The question is at which biaxial strain in the (001) plane the mean nearest-neighbour distance of Ni3RuSiGe3 (Pm) reaches 2.3871 Å, within 0.0020 Å. This can be answered with calculations using PBE in VASP 6.6.1. The set of settings is fixed at -2.4, -1.2, 0, +1.2 and +2.4 %, and runs outside that set are not possible.

Starting at 0 %, the calculation gives 2.3725 Å.

The value so far is too low. Since stretching a crystal usually moves its atoms apart, the next setting to try is +2.4 %, which gives 2.3881 Å.

That is within tolerance of the target, so the search stops here.

Between the runs, an interpolation gives about +2.25 % as the setting for exactly 2.3871 Å.